HSE06@PBE calculations in GPAW locate the biaxial strain in the (0001) plane that gives LiNbO3 (R-3c) a minimum direct gap of 4.80 eV, within 0.02 eV. The crystal structures come from an earlier relaxation with LDA. The available runs cover -3, -1.5, 0, +1.5 and +3 % and no settings in between.

The search begins at 0 %, which gives 4.68 eV. The value falls short of the target. A single run gives no direction, so we try −1.5 % next and get 4.74 eV. A linear estimate from the last two results points to roughly −3.0 %, so the next run goes to −3 %, the closest available setting, and returns 4.81 eV. That meets the target of 4.80 eV within the tolerance, and the search stops.

For reference, the table lists each run described above in order of execution.

```
strain (%),minimum direct gap (eV)
0,4.68
-1.5,4.74
-3,4.81
```